# Which share of Sn replaced by Ga gives BaSn5 (P6/mmm) the mean nearest-neighbour distance we want?

I want the mean nearest-neighbour distance of BaSn5 (P6/mmm) to come to 2.9529 Å, within 0.0300 Å, and I search for the share of Sn replaced by Ga that achieves this with SevenNet-0 calculations in SevenNet. Keep in mind that the calculations cover just 0, 20, 60, 80 and 100 %. Values in between were not computed.

I begin with 80 %, which yields 2.8818 Å.

The value is below the target. With a single run I cannot tell the direction, so I try 60 % next and get 3.0217 Å. The target of 2.9529 Å falls between the results of the neighbouring settings 60 % and 80 %, and neither lies within the tolerance. So I end without a match and note 60 % as the closest, with 3.0217 Å. Drawing a straight line between the two results, I estimate about 70 %.